### Searching over the share of Sn replaced by Pb for a target longitudinal speed of sound in SnTe (rock salt)

Here the aim is to adjust the share of Sn replaced by Pb until the longitudinal speed of sound of SnTe (rock salt) comes within 0.02 km/s of 3.08 km/s. Each run is a calculation with PBE in CP2K. It should be kept in mind that runs are possible at 0, 25, 50, 75 and 100 % and at no other settings.

The first run, at 0 %, gives 3.56 km/s. Since the first run sat at the edge of the available settings and its value was too high, the remaining settings all lie on one side. Of these, 50 % is tried next and gives 3.26 km/s. A linear estimate from the last two runs places the target near 80 %. The closest setting we can use is 75 %, and there the result is 3.13 km/s. The change went the right way but fell short. A further step, to 100 %, yields 3.02 km/s. At this stage we have tried the neighbouring settings 75 % and 100 %. The target of 3.08 km/s lies between their results, but neither falls within the tolerance, so the search stops here. The nearest result belongs to 75 % and equals 3.13 km/s. A linear estimate places the target at roughly 86 %.

The following table summarizes the runs discussed so far, arranged in the sequence in which they were performed.

```json
[
  {"share replaced (%)": 0, "longitudinal speed of sound (km/s)": 3.56},
  {"share replaced (%)": 50, "longitudinal speed of sound (km/s)": 3.26},
  {"share replaced (%)": 75, "longitudinal speed of sound (km/s)": 3.13},
  {"share replaced (%)": 100, "longitudinal speed of sound (km/s)": 3.02}
]
```